Goal: the strain along [001] under uniaxial stress at which C (diamond) has a band gap of 3.68 eV, within 0.04 eV. Calculations with PW91 in PySCF 2.15.1. Before these runs, each structure was relaxed with PBEsol. Only -3, -2, -1 and 0 % are available as settings.

Beginning at -2 %: 3.98 eV. The value is above target. One run does not show which way to go, so -1 % is tried next, giving 4.27 eV. A straight line through the last two results points to about -3.0 %. -3 % is the nearest setting and gives 3.69 eV. This lies within tolerance. No further runs are needed.